At which pressure does the minimum direct gap of ZnS (zinc blende) reach 2.63 eV, within 0.01 eV? This is determined by calculations with AM05 in SIESTA. No settings other than 0, 1.5, 3 and 4.5 GPa were considered in the calculations.

First, a run at 3 GPa is performed, giving 2.55 eV. This is too low, and the direction cannot be told from one run, so a second run is made at 4.5 GPa, giving 2.63 eV. The target 2.63 eV is thereby reached within the tolerance, and no further runs were made.